The task is to find the share of Sb replaced by Bi at which V3Sb2 (R-3m) has a formation energy of −0.06 eV/atom, within 0.02 eV/atom. I use LDA in CP2K 2026.2 for the calculations. For this exercise, runs are possible at 0, 25, 50, 75 and 100 % only.

I begin with 75 %, which yields 0.09 eV/atom. Since the result is too high and one run shows no direction, I add a run at 50 %. It gives 0.02 eV/atom. By a straight line through the two most recent points, the target lies at about 21 %. At 25 %, the closest setting I can use, I get −0.06 eV/atom. Close enough: the search finishes here, after three runs in total.

The table below lists all the runs I have just described, in the order in which I made them.

| share replaced (%) | formation energy (eV/atom) |
|---|---|
| 75 | 0.09 |
| 50 | 0.02 |
| 25 | −0.06 |